**Finding the share of Ga replaced by Al at which GaAs (zinc blende) has the entropy at 298 K we want**

Take GaAs (zinc blende). We change its share of Ga replaced by Al until the entropy at 298 K is 32.8 J/(K·mol of atoms), within 0.3 J/(K·mol of atoms). The calculations are PBEsol, done in VASP 6.6.1. There are runs at 0, 25, 50, 75 and 100 %. Those are the only settings we can use.

The search begins at 100 %, which gives 27.7 J/(K·mol of atoms). At the extreme setting used first, the computed value is too low. The remaining settings lie on a single side, and 75 % is taken next. It gives 29.0 J/(K·mol of atoms). Use the last two points for a linear estimate. That gives about 2 %. The available setting nearest to it is 0 %, with 33.0 J/(K·mol of atoms). That is close enough to the target. The search took three runs.

Every run described above is in the next table. The rows follow the order of the runs.

| share replaced (%) | entropy at 298 K (J/(K·mol of atoms)) |
|---|---|
| 100 | 27.7 |
| 75 | 29.0 |
| 0 | 33.0 |